The aim is to identify, among 9 films with (10-10) faces, one with a maximum atomic spin moment of 3.3 μB (within 0.1 μB), calculating candidates one after another with PBE in GPAW 26.7.0.

Earlier calculations provide the density of states near the Fermi level of each candidate, as given in the table below.

```json
[
  {"candidate": "Ti2CrN3(10-10)", "crystal structure": "P-3m1", "film": "7.8 Å", "DOS within 0.2 eV of the Fermi level (states/eV per atom)": 0.45},
  {"candidate": "Fe3Si2Pb(10-10)", "crystal structure": "–", "film": "7 Å, Pb at the surface", "DOS within 0.2 eV of the Fermi level (states/eV per atom)": 0.99},
  {"candidate": "MnCdTe2(10-10)", "crystal structure": "P-3m1", "film": "3.7 Å", "DOS within 0.2 eV of the Fermi level (states/eV per atom)": 0.37},
  {"candidate": "Mn3Zn3Te4S2(10-10)", "crystal structure": "–", "film": "11 Å, S at the surface", "DOS within 0.2 eV of the Fermi level (states/eV per atom)": 0.45},
  {"candidate": "CrSe(10-10)", "crystal structure": "NiAs type", "film": "9.8 Å", "DOS within 0.2 eV of the Fermi level (states/eV per atom)": 0.42},
  {"candidate": "NiRu3(10-10)", "crystal structure": "–", "film": "9 Å, Ni at the surface", "DOS within 0.2 eV of the Fermi level (states/eV per atom)": 1.61},
  {"candidate": "CoCu(10-10)", "crystal structure": "NiAs type", "film": "8.6 Å", "DOS within 0.2 eV of the Fermi level (states/eV per atom)": 0.99},
  {"candidate": "Fe2Si(10-10)", "crystal structure": "P-3m1", "film": "10.2 Å", "DOS within 0.2 eV of the Fermi level (states/eV per atom)": 0.69},
  {"candidate": "MnSb(10-10)", "crystal structure": "NiAs type", "film": "7.1 Å", "DOS within 0.2 eV of the Fermi level (states/eV per atom)": 0.60}
]
```

Earlier results for films with (10-10) faces show that those with a higher density of states near the Fermi level mostly have a smaller maximum atomic spin moment. This trend guided the choice of candidates.

The search opens with Mn3Zn3Te4S2(10-10), whose maximum atomic spin moment comes out at 4.0 μB.

Too high. A crystal with a higher density of states near the Fermi level is chosen, Fe2Si(10-10) (0.69 states/eV per atom), and gives 2.5 μB.

A straight line through the last two results puts the target at a density of states near the Fermi level of about 0.56 states/eV per atom. Of the remaining candidates, MnSb(10-10) comes nearest (0.60 states/eV per atom) and gives 3.3 μB.

This matches 3.3 μB within the tolerance, and the search ends with this crystal.